### Band gap screening of crystals of three elements

We calculate the band gap of 13 crystals of three elements one by one with PBE+D3(BJ) in ABINIT 10.8.3 until one lands within 0.070 eV of 1.198 eV. We already know the formation energy of each candidate from earlier calculations, listed here.

| candidate | structure | formation energy (eV/atom) |
|---|---|---|
| MgB2I8 | P-3m1 | -0.398 |
| In8Se5S3 | P3m1 | -0.518 |
| Mg2PI | P3m1 | -0.690 |
| CdHg3Br8 | P-42m | -0.723 |
| HgBiO2 | P4mm | -0.516 |
| In2SeS | P-3m1 | -0.531 |
| AlHO2 | Pnma | -2.351 |
| ZnSiN2 | P-6m2 | 0.337 |
| GeSnS4 | P2/m | -0.424 |
| CuSnO2 | P4mm | -0.764 |
| BiSCl | Pnma | -0.796 |
| Sb4Te5Se | R-3m | -0.159 |
| CdHg3I8 | P-42m | -0.647 |

Earlier results for crystals of three elements show that a higher formation energy mostly goes with a smaller band gap. This guides the choice of the next candidate.

The first calculation, for HgBiO2, returns a band gap of 0.000 eV.

Below target. Next comes BiSCl, with a lower formation energy (-0.796 eV/atom), and the result is 1.778 eV.

The straight line through the two latest results hits the target near a formation energy of -0.705 eV/atom. Mg2PI, at -0.690 eV/atom, is the nearest remaining choice and returns 1.242 eV.

That result matches the target within the tolerance, and this crystal is the one the search looks for.